Here we search for the biaxial strain in the (010) plane that gives Si4Ge3Sn (Pmm2) a maximum zone-centre phonon frequency without LO shift of 386 cm⁻¹, with a tolerance of 1 cm⁻¹, by running PBEsol calculations in GPAW 26.7.0. Runs are available at 0, +1.5, +3 and +4.5 % and at no other settings.

We start at 0 % and get 400 cm⁻¹. The value from the first run, made at the end of the range, is too high. The remaining settings all lie on one side, so +3 % comes next. It yields 386 cm⁻¹. This is within the tolerance of the target, so the search ends here after two runs.